Using HSE06 in VASP, calculate the minimum direct gap of 13 crystals that contain lead one by one until one comes to 1.17 eV within 0.10 eV. Geometries: taken from a prior relaxation with PBEsol.

The mean atomic mass of each candidate is already known:

| candidate | structure | mean atomic mass (u) |
|---|---|---|
| HgPbSe2 | P-4m2 | 141 |
| LaTaPb2O6 | I4/m | 83 |
| Pb5TeS4 | I-4m2 | 129 |
| LaTiAlPbO6 | F-43m | 52 |
| Si3Ge5SnPb | P1 | 77 |
| ZnPbTeS | R3m | 108 |
| Pb6Te2SeS3 | P3m1 | 139 |
| K2PbO3 | Cmcm | 56 |
| ZrTiPb2O6 | Cm | 65 |
| CaHf2PbO6 | Amm2 | 70 |
| CaHf2PbO6 | P4/mmm | 70 |
| CdPbS2 | Pmn2_1 | 96 |
| CdPbS2 | P3m1 | 96 |

In earlier results for crystals that contain lead, a smaller minimum direct gap was mostly found together with a higher mean atomic mass. This steers the choice.

Run 1: CaHf2PbO6 (Amm2), with a minimum direct gap of 4.48 eV. The value is too high, so the next pick has a higher mean atomic mass. HgPbSe2, with 141 u, gives 1.17 eV. This is the crystal sought (target 1.17 eV). Search stopped after two runs.